Calculations with PBEsol, run in GPAW, are used to find the biaxial strain in the (0001) plane that gives TiSiC2 (R3m) a minimum optical phonon frequency of 159.34 cm⁻¹ within 0.90 cm⁻¹. Runs may be made at -1.5, -0.75, 0, +0.75 and +1.5 %. No other settings are possible.

Starting at -1.5 %, the result is 154.50 cm⁻¹. Since the first run was made at an extreme setting and returned a value that was too low, the search can continue in one direction only. The next run used 0 % and gave 163.62 cm⁻¹. The last two runs, joined by a straight line, point to about -0.70 %. At -0.75 %, the nearest setting available, the result is 159.22 cm⁻¹. The result lies within the tolerance of the target value, so the search is complete after three runs.